Finding a suitable effective hole mass among crystals that contain sulfur

We ask which of 13 crystals that contain sulfur has an effective hole mass of 0.665 mₑ, within 0.020 mₑ. The effective hole mass is calculated with r2SCAN in VASP, one candidate at a time. The crystal structures entering these calculations had been relaxed with PBEsol in a prior step.

The minimum direct gap of every candidate is already known from earlier calculations and is collected below.

| candidate | structure | minimum direct gap (eV) |
|---|---|---|
| ZrSO | P2_13 | 3.51 |
| CdPbTeS | P3m1 | 1.44 |
| GaBSO2 | Ima2 | 2.76 |
| Sr3SO2 | P-3m1 | 3.12 |
| ZnAl2S4 | spinel | 2.93 |
| Mg6Te3Se2S | Pm | 2.58 |
| Ge4SnTe4S | R3m | 0.50 |
| MgHg2S3 | I-4m2 | 0.90 |
| ZnS | wurtzite | 2.89 |
| Zn3Cd3SeS5 | P3m1 | 1.77 |
| AlGaIn2S6 | R3 | 1.78 |
| InBiS2 | P3m1 | 1.86 |
| Al3GaS6 | R3 | 2.61 |

Earlier results give a useful pointer here: among crystals that contain sulfur, those with a larger minimum direct gap tend, in most cases, to have a larger effective hole mass as well.

1. For MgHg2S3, the first candidate, the calculated effective hole mass is 0.295 mₑ.
2. Being below the target, this result leads us to Zn3Cd3SeS5, which has a larger minimum direct gap of 1.77 eV. The calculation returns 0.423 mₑ.
3. The last two results, joined by a straight line, point to a minimum direct gap of about 3.41 eV. We take ZrSO, whose minimum direct gap of 3.51 eV is closest, and obtain 0.648 mₑ.

Since this result falls within the tolerance, this is the crystal that was sought, found after three runs.